The electron affinity of Ca2ZrSnS6 (P2_1/c) is to be brought to 4.361 eV, with a tolerance of 0.040 eV, by varying the thickness of a film with (010) faces. All values are obtained from PBEsol calculations in SIESTA. It is assumed that runs are possible at 3.5, 7, 10.5 and 14 Å and at no other settings.

The search is begun at 10.5 Å, where 5.162 eV is found. The value exceeds the target, but one run does not show which way to go. A further run at 7 Å is made, and 4.596 eV is obtained. The target has been approached but not reached. Continuing in the same direction, 3.5 Å is chosen, and 4.359 eV is obtained. The target of 4.361 eV is thus met within the tolerance, and the search is complete after three runs.